### Determination of the strain along [0001] under uniaxial stress at which ScN (P6_3/mmc) attains a target mean nearest-neighbour distance

We searched for the strain along [0001] under uniaxial stress that brought the mean nearest-neighbour distance of ScN (P6_3/mmc) to 2.138 Å, within 0.001 Å, using revPBE+D3(BJ)-ATM calculations performed with the unnamed plane-wave code. The grid of settings comprised -3, -2, -1 and 0 % only.

Starting at 0 %, we obtained 2.129 Å. The starting run was made at the end of the available range, and its value was too low. Only settings on one side were left, and -2 % was tried next. It gave 2.138 Å. This was within the tolerance, and the search ended.